# Among crystals that contain manganese, one crystal with the wanted minimum direct gap

Which of 8 crystals that contain manganese has a minimum direct gap of 2.185 eV, within 0.070 eV? The minimum direct gap is calculated with PBEsol in CP2K 2026.2, one candidate at a time. Before these calculations, the structures were relaxed with a different method, r2SCAN. Each candidate's mean atomic mass is known from the outset and appears in the table below.

| candidate | structure | mean atomic mass (u) |
|---|---|---|
| MnGeO3 | R-3 | 35.1 |
| ZrMnO3 | R-3 | 38.8 |
| BaMnSbF | P4/nmm | 83.3 |
| MgMnO2 | P2_1/m | 27.8 |
| MnCO3 | R-3c | 23.0 |
| TiMnO3 | R-3 | 30.2 |
| MnSnO3 | R-3 | 44.3 |
| MnSiO3 | R-3 | 26.2 |

Earlier results for crystals that contain manganese show that those with a higher mean atomic mass mostly have a smaller minimum direct gap, and this guides the choice among the candidates.

The first calculation, for MnSiO3, yields 2.492 eV.

The last result lies above the target, which points to a crystal with a higher mean atomic mass. MnGeO3, at 35.1 u, produces 1.238 eV.

Linear estimation gives a mean atomic mass of about 28.4 u for the target. Among the candidates left, MgMnO2 lies nearest at 27.8 u, and its result is 1.381 eV.

The results gathered so far, read alongside the guiding rule, place the mean atomic mass of the sought crystal somewhere between 26.2 u and 27.8 u. No untested candidate sits within those bounds, and so the search ends here. The closest value came from MnSiO3, with 2.492 eV.